**Searching crystals of three elements for a specified minimum direct gap**

Among 14 crystals of three elements, one with a minimum direct gap of 3.6 eV to within 0.2 eV is sought. Candidates are calculated one after another, using HSE06 in VASP. Structural relaxation preceded the calculations and was carried out with PBEsol.

For each candidate, the mean atomic mass is known in advance. The values are as follows.

```
candidate	mean atomic mass (u)
MgSc2O4 (R3m)	25.5
Ag2GeS3 (Cc)	64.1
SiGe6O8 (P6_3mc)	39.5
ZrPtSn (half-Heusler)	135.0
HfGe3O8 (Amm2)	43.7
LiTlSe2 (I-42d)	92.3
MgCdSe2 (P3m1)	73.7
Na2CuBr3 (P-3m1)	58.2
ZrTiO4 (I4_1/a)	33.8
RbLuS2 (R-3m)	81.1
RbCuO (I4/mmm)	55.0
ZnSO4 (F-43m)	26.9
WMoO6 (P4mm)	47.0
Pb2SeS (P2/m)	131.4
```

Earlier results show that for crystals of three elements the minimum direct gap is mostly smaller when the mean atomic mass is higher. The choice of candidates follows this trend.

For the first candidate, Na2CuBr3, the minimum direct gap comes out as 3.2 eV.

This is below the target, so a crystal with a lower mean atomic mass is taken next: WMoO6, with a mean atomic mass of 47.0 u. It gives 1.1 eV.

Against the rule of thumb, WMoO6 lies further from the target than the previous candidate. The mean atomic mass is therefore not the only factor, and the search goes on. As the result lies below the target, MgSc2O4 is chosen next for its lower mean atomic mass of 25.5 u. It yields 5.1 eV.

A linear estimate from the last two results puts the target near a mean atomic mass of 33.6 u. The nearest remaining candidate is ZrTiO4 (33.8 u), which yields 5.0 eV.

As the result lies above the target, HfGe3O8 is chosen next for its higher mean atomic mass of 43.7 u. It yields 3.6 eV.

With this result the target of 3.6 eV is met within the tolerance, and the search among the crystals ends here.